## Search over biaxial strain in the (0001) plane for a set band gap of WS2 (P6_3/mmc)

Question: at which biaxial strain in the (0001) plane does the band gap of WS2 (P6_3/mmc) reach 0.357 eV, within 0.020 eV? Calculations with LDA in ABINIT are used to find out. Geometries come from an earlier relaxation with PBE+D3(BJ). We can set up runs at 0, +1.5, +3 and +4.5 % and at no other setting.

The first setting tried is 0 %, which gives 0.809 eV. With the first run at the end of the range and the result too high, the search can only go one way. +1.5 % comes next and gives 0.798 eV. The step helped but fell short. Next is +3 %, with 0.611 eV. The last two runs, joined by a straight line, put the target near +5.0 %. Next is +4.5 %, the nearest available, with 0.367 eV. That is within the tolerance of the target, so the search stops here.